### Search among crystals that contain nickel for a given density

Goal: find one of 9 crystals that contain nickel with a density of 4.97 g/cm³, within 0.20 g/cm³. Candidates are calculated one by one with PBE in SIESTA 5.4.2.

The table lists the mean atomic mass of each candidate. These values are already known.

```
candidate          mean atomic mass (u)
Zn2NiAuGe2 (R3m)                   88.6
Ti3NiPd4Si8 (Pm)                   53.3
NiPdGe2 (Pmc2_1)                   77.6
MnCoNi6 (P4/mmm)                   58.3
Ni6Sn2P (P-62m)                    69.0
CoNiSi4 (C2/m)                     38.3
InNi4Si (P-6m2)                    62.9
Ni2PdPtSi2 (P3m1)                  79.2
Al3Ni2 (R-3m)                      39.7
```

The search relies on a rule for crystals that contain nickel. From earlier results, those with a higher mean atomic mass mostly show a higher density.

First we calculate MnCoNi6. The density is 8.66 g/cm³.

The result is above the target. Next is CoNiSi4, whose mean atomic mass is lower, at 38.3 u. It gives 4.84 g/cm³.

The search is complete. This is the crystal it was looking for.